## Adjusting strain along [001] under uniaxial stress to reach a set band gap in TiO2 (Pbcn)

At which strain along [001] under uniaxial stress would the band gap of TiO2 (Pbcn) come to 2.67 eV, within 0.01 eV? This was determined by PBEsol calculations in VASP. Only the settings -0.5, 0, +0.5 and +1 % were available for the runs.

At 0 %, the first run gave 2.64 eV. The value was below the target. Since one run gave no direction, a second run followed at +1 %, giving 2.58 eV. The last two runs, joined by a straight line, pointed to about −0.50 %. At −0.5 %, the closest available setting, the result was 2.66 eV. This met the tolerance, and no further runs were needed. In total, three runs were made.